This workflow searches for the biaxial strain in the (001) plane that brings the volume per atom of La2In8Ir (P4/mmm) to 26.450 Å³ (tolerance 0.060 Å³). Each run is an r2SCAN calculation in VASP. Runs are possible at 0, +1.2, +2.4 and +3.6 % and at no other setting.

The search begins with a run at 0 %. The result is 25.295 Å³.
At this point the result is too low. It is known that stretching a crystal usually gives it more volume, so the search moves to +1.2 %, obtaining 25.691 Å³.
A linear estimate from the last two results puts the target at roughly +3.5 %, so the next run is at +3.6 %. It gives 26.412 Å³.
This lies within the tolerance, so the search ends.